**Adjusting biaxial strain in the (010) plane to obtain a given density for PdPt3Si4 (Pm)**

At which biaxial strain in the (010) plane does the density of PdPt3Si4 (Pm) come to 11.097 g/cm³, within 0.020 g/cm³? I settle this with PBEsol calculations in VASP. My calculations are restricted to the settings -2, -1, 0, +1 and +2 %, so I cannot evaluate any value in between.

The first run, at 0 %, gives 11.268 g/cm³.

The result so far is too high. Since stretching a crystal usually lowers its density, I move to +1 %, which gives 11.183 g/cm³.

The linear estimate from the last two runs is about +2.0 %. The closest setting is +2 %. It gives 11.095 g/cm³.

This is close enough to 11.097 g/cm³, so no further run is needed.

All runs described so far are summarized below in the order in which I carried them out.

| strain (%) | density (g/cm³) |
|---|---|
| 0 | 11.268 |
| 1 | 11.183 |
| 2 | 11.095 |